We searched among 15 crystals that contain tellurium for one with a minimum direct gap of 0.759 eV, within 0.050 eV, calculating the minimum direct gap of one candidate at a time with rev-vdW-DF2 in Quantum ESPRESSO 7.5.

The formation energy of each candidate was already known from earlier calculations and is listed below.

```
candidate,structure,formation energy (eV/atom)
Mo4TeSe4S3,Pm,-0.740
LaTeCl,P6_3mc,-1.961
GeBi2Sb2Te7,P3m1,-0.163
MoTeS,P6_3mc,-0.575
Bi3SbTe6,Cm,-0.200
LaGe2SbTe5,P3m1,-0.468
Bi2Te2Se,R3m,-0.266
WTeS,P6_3mc,-0.430
Al2TeSe,R3m,-0.534
W2TeSe3,Pmn2_1,-0.405
Ge2Sn2TeS3,Pm,-0.358
WMo3Te2S6,Imm2,-0.789
W3MoTe2Se6,Pmm2,-0.437
W3MoTeSe7,P3m1,-0.504
Pb8TeSe5S2,Pm,-0.572
```

Among crystals that contain tellurium, earlier results showed that the minimum direct gap was mostly smaller where the formation energy was higher. The search followed this trend. Starting with WTeS (P6_3mc), we found a minimum direct gap of 1.504 eV. Since the last result was too high, a candidate with a higher formation energy was taken. For GeBi2Sb2Te7 (-0.163 eV/atom), 0.253 eV was obtained. Treating the last two results as lying on a straight line suggested a formation energy of about -0.271 eV/atom, so Bi2Te2Se, with -0.266 eV/atom, was calculated next, yielding 0.389 eV. Since the value was below the target, the search moved to a lower formation energy with W2TeSe3, at -0.405 eV/atom, which gave 1.002 eV. From the last two results, a linear estimate gave a formation energy of about -0.350 eV/atom. Of those not yet calculated, Ge2Sn2TeS3 was nearest at -0.358 eV/atom. It gave 0.502 eV. After five runs, the search was stopped. The results gathered and the guiding rule placed the formation energy of the wanted crystal between -0.405 eV/atom and -0.358 eV/atom, but no remaining candidate had a value there. Of the crystals computed, W2TeSe3 came closest, with 1.002 eV.